Screening crystals of space group R-3m for a crystal with a given longitudinal speed of sound

We want to find, among 13 crystals of space group R-3m, one whose longitudinal speed of sound is 3.78 km/s to within 0.20 km/s. Each candidate is calculated in turn with PBEsol in Quantum ESPRESSO 7.5. The following table gives the known mean atomic mass for every candidate.

```
candidate  mean atomic mass (u)
LiAlO2                    16.48
Ca2HN                     23.79
Hf2TiB6                   52.19
NaYS2                     44.00
K4SeS                     44.57
RbYO2                     51.59
SrMgTe2                   91.78
RbScSe2                   72.09
Ba2PI                    108.13
Ca2SbI                    82.20
LiYTe2                    87.76
NaInF4                    35.63
AuIrS2                   113.33
```

The choice is guided by a trend seen in earlier results for crystals of space group R-3m: a higher mean atomic mass mostly comes with a lower longitudinal speed of sound.

For LiAlO2, the first candidate, the result is 9.25 km/s. This is too high, so we turn to a crystal with a higher mean atomic mass: Ba2PI, with 108.13 u. It gives 3.27 km/s. Following a straight line through the previous two results leads to a mean atomic mass of about 100.31 u, so the next candidate is SrMgTe2, at 91.78 u. It gives 3.83 km/s. This is the crystal that was sought, so the search ends here.